Using HSE06 in VASP 6.6.1, we calculate the lattice parameter a of 13 crystals with the wurtzite structure in sequence until one reaches 4.620 Å within 0.050 Å.

The mean atomic mass of each candidate is already known and listed below.

```
candidate  mean atomic mass (u)
GeC                        42.3
CdSe                       95.7
GaN                        41.9
ZnS                        48.7
HgS                       116.3
MnS                        43.5
ZnO                        40.7
MgO                        20.2
CdTe                      120.0
MgSe                       51.6
ZrS                        61.6
MgS                        28.2
MgTe                       76.0
```

The choice of the next candidate follows a trend seen in earlier results for crystals with the wurtzite structure: a higher mean atomic mass mostly accompanies a larger lattice parameter a.

1. We start with MgSe, which gives 4.223 Å.
2. To raise the result, the search moves to a higher mean atomic mass with MgTe (76.0 u), which gives 4.573 Å.

This crystal meets the target of 4.620 Å within the tolerance, so the search stops here.